In this part we want to find which of 9 crystals that contain phosphorus has a minimum direct gap of 3.45 eV, within 0.09 eV. The minimum direct gap is calculated for one candidate at a time with PBE+D4 in VASP.

For each candidate, the mean nearest-neighbour distance is known from previous calculations:

```json
[
  {"candidate": "InP", "structure": "zinc blende", "mean nearest-neighbour distance (Å)": 2.55},
  {"candidate": "AlIn2P3", "structure": "P3m1", "mean nearest-neighbour distance (Å)": 2.45},
  {"candidate": "Al2AsP", "structure": "P3m1", "mean nearest-neighbour distance (Å)": 2.39},
  {"candidate": "Al2AsP", "structure": "R3m", "mean nearest-neighbour distance (Å)": 2.38},
  {"candidate": "GaP", "structure": "wurtzite", "mean nearest-neighbour distance (Å)": 2.35},
  {"candidate": "BP", "structure": "zinc blende", "mean nearest-neighbour distance (Å)": 1.95},
  {"candidate": "Al2Ga2AsP3", "structure": "Fmm2", "mean nearest-neighbour distance (Å)": 2.37},
  {"candidate": "Ga2AsP", "structure": "P3m1", "mean nearest-neighbour distance (Å)": 2.38},
  {"candidate": "AlP", "structure": "zinc blende", "mean nearest-neighbour distance (Å)": 2.36}
]
```

Earlier results for crystals that contain phosphorus show that those with a larger mean nearest-neighbour distance mostly have a smaller minimum direct gap. We used this to guide which candidate to try.

1. For Al2AsP (R3m), our first candidate, we get a minimum direct gap of 2.23 eV.
2. That falls short of the target. Moving to a smaller mean nearest-neighbour distance, we tried GaP at 2.35 Å, which gives 1.40 eV.
3. This goes against the rule of thumb: GaP takes us further from the target. Clearly the mean nearest-neighbour distance does not decide everything, so we continued. Since the value is too low, we try BP, whose mean nearest-neighbour distance is smaller at 1.95 Å. The result is 3.44 eV.

This matches 3.45 eV within the tolerance, so the search is over.